Finding the share of S replaced by N that gives ScS (rock salt) a chosen lattice parameter a

Which share of S replaced by N gives ScS (rock salt) a lattice parameter a of 3.1550 Å, within 0.0200 Å? To find out, we calculate the lattice parameter a with PBEsol in CP2K 2026.2 at several settings. Only the settings 0, 33.3, 66.7 and 100 % are open to calculation, and no values in between can be tried.

At 33.3 %, the starting point, the result is 3.3872 Å.

The value is too high, but from one run we cannot tell the direction. So we try 0 %, which gives 3.6391 Å.

Drawing a straight line through the last two results, we expect the target at roughly 64 %. We run at 66.7 %, the closest available setting, and obtain 3.2628 Å.

A linear estimate from the last two runs puts the target near 86 %. The nearest setting we can use is 100 %, and it gives 3.1620 Å.

That is close enough to the target of 3.1550 Å, so we stop.